The aim is the strain along [1-100] under uniaxial stress that brings the band gap of Al5GaN6 (P31m) to 3.655 eV within 0.007 eV. The calculations use PBE in VASP. Calculations are available only at -1, -0.5, 0, +0.5 and +1 %.

Starting at 0 %, we obtain 3.622 eV. A single run leaves the direction open, and the value is below the target. We therefore calculate at -1 % as well and obtain 3.688 eV.

The linear estimate from the last two runs places the target near -0.50 %. We run at -0.5 %, the closest available setting, and obtain 3.655 eV. This result lies within the tolerance, which ends the search after three runs.